# Tuning of the ionisation energy of SnO (P4/nmm) by number of layers

Sought is the number of layers at which SnO (P4/nmm) has an ionisation energy of 4.15 eV, within 0.04 eV. Calculations with PBE+D3(BJ) in CP2K are used. Only 1, 2, 3 and 5 layers are supported as settings for new runs.

The calculation at 3 layers yields 4.24 eV. Since the result is too high and one run does not show the direction, 1 layer is tried next. The result is 5.22 eV. The step was in the wrong direction. At 5 layers, on the opposite side, 4.13 eV is obtained. Since the target is reached within the tolerance, the search is complete.